Screening crystals of three elements for a target minimum direct gap

The question is which of 13 crystals of three elements has a minimum direct gap of 0.60 eV, within 0.10 eV. The minimum direct gap is calculated with PBE in CP2K 2026.2, one candidate at a time. The mean atomic mass of each candidate, known in advance, is listed here.

| candidate | mean atomic mass (u) |
|---|---|
| Ca3Ga2N4 (C2/c) | 35.08 |
| InBN2 (R-3m) | 38.41 |
| CaLiF3 (Cmcm) | 20.80 |
| Zn3SO2 (Imm2) | 43.37 |
| ZrS2O6 (Pa-3) | 27.93 |
| LiSbSe2 (Cm) | 71.66 |
| SiSnC (P3m1) | 52.94 |
| Ti2SiO6 (C2) | 24.42 |
| InBN2 (P3m1) | 38.41 |
| LaScO3 (P-3m1) | 46.37 |
| YGaN2 (R-3m) | 46.66 |
| Sc3BN4 (Amm2) | 25.21 |
| VBO4 (I-4) | 20.96 |

What helps in picking candidates is that, for crystals of three elements, earlier results mostly pair a higher mean atomic mass with a smaller minimum direct gap.

1. First up is Zn3SO2, with a minimum direct gap of 0.45 eV.
2. The result is below the target, so I moved to a crystal with a lower mean atomic mass, namely InBN2 (R-3m) (38.41 u). That gives 0.53 eV.

So this crystal is the one, found after two runs.